### Which share of Os replaced by Ru gives AlOs (CsCl type) the entropy at 298 K we want?

I want the entropy at 298 K of AlOs (CsCl type) to come to 26.99 J/(K·mol of atoms), within 0.10 J/(K·mol of atoms), and I search for the share of Os replaced by Ru that achieves this with PET-OMAD-S calculations in UPET. You can choose among 0, 25, 50, 75 and 100 %, since these are the settings at which runs can be done.

My first run, at 75 %, gives 25.86 J/(K·mol of atoms).
Too low, but from one point I do not know which way to move. A second run at 25 % gives 27.01 J/(K·mol of atoms).
Close enough: the search finishes here, after two runs in total.